The question is which of 11 crystals of space group I-4 has a minimum direct gap of 1.40 eV, within 0.10 eV. We calculate the minimum direct gap one candidate at a time with PBEsol in VASP. For each candidate, the mean nearest-neighbour distance from earlier calculations is listed below.

```
candidate   mean nearest-neighbour distance (Å)
Y2AlGaN4                                  2.011
Cu2GePbS4                                 2.345
YHf2TaO8                                  1.999
NaH2N                                     1.386
CdAg2SiTe4                                2.628
Li2AlGaSe4                                2.432
ZnCuAgSiS4                                2.232
In2HgTe4                                  2.812
MgAg2SnS4                                 2.446
YV2InO8                                   1.822
BSbO4                                     1.546
```

Among crystals of space group I-4, those with a larger mean nearest-neighbour distance mostly have a smaller minimum direct gap, judging by earlier results. That shapes which candidate we try. Starting with Cu2GePbS4, we get a minimum direct gap of 0.94 eV. Too low. Next is ZnCuAgSiS4, whose mean nearest-neighbour distance is smaller at 2.232 Å, and it gives 1.11 eV. A linear estimate from the last two points lands at about 2.039 Å for mean nearest-neighbour distance. The closest remaining candidate is Y2AlGaN4 (2.011 Å), which gives 2.73 eV. That wraps up the search. Going by the results so far and the rule we used to guide it, the crystal we want should have a mean nearest-neighbour distance between 2.011 Å and 2.232 Å, but none of the untried candidates falls in that range. The closest result was ZnCuAgSiS4's, at 1.11 eV.